# Finding the biaxial strain in the (100) plane that gives CoPtSiGe (Pm) the wanted mean nearest-neighbour distance

I want to know at what biaxial strain in the (100) plane the mean nearest-neighbour distance of CoPtSiGe (Pm) comes to 2.3202 Å, within 0.0010 Å, and I determine this from PET-OMAD-S calculations run in UPET. Runs are available only at -1.5, 0, +1.5 and +3 %.

A first calculation at 0 % yields 2.3291 Å. Status: the value is too high. From physics, stretching a crystal usually moves its atoms apart. I therefore ran -1.5 % next, which returned 2.3203 Å. This value is acceptable, and I stopped the search.